The task is to find which of 9 films that contain sodium has an electron affinity of 1.8 eV, within 0.1 eV. We calculate the electron affinity for one candidate at a time with HSE06@PBE in GPAW 26.7.0. The geometries come from an earlier relaxation with PBEsol.

From earlier calculations we already know the band gap of every candidate. The values are collected here:

| candidate | crystal structure | film | band gap (eV) |
|---|---|---|---|
| NaLiCl2(11-20) | R-3m | 11.3 Å | 6.0 |
| NaLaO2(001) | I4_1/amd | 11.4 Å | 3.3 |
| NaLiGa2Te4(100) | I-4 | 6.8 Å | 2.1 |
| NaTlF2(11-20) | R-3m | 5.2 Å | 3.6 |
| NaCl(110) | rock salt | 4.0 Å | 5.8 |
| Na2In3AgS6(010) | C2/m | 17.0 Å | 2.2 |
| Na2CdSnTe4(100) | I-42m | 4.1 Å | 2.1 |
| Na2O(111) | antifluorite | 16.0 Å | 3.1 |
| NaSbTeSe(11-20) | R3m | 4.2 Å | 2.3 |

We can use a trend from earlier results here. For films that contain sodium, those with a larger band gap mostly have a smaller electron affinity. First we calculate Na2CdSnTe4(100) and get 3.9 eV. To bring the result down, we choose NaCl(110), whose band gap of 5.8 eV is larger. Its result is 1.8 eV. NaCl(110) gives 1.8 eV, close enough to 1.8 eV, so we stop here after two runs.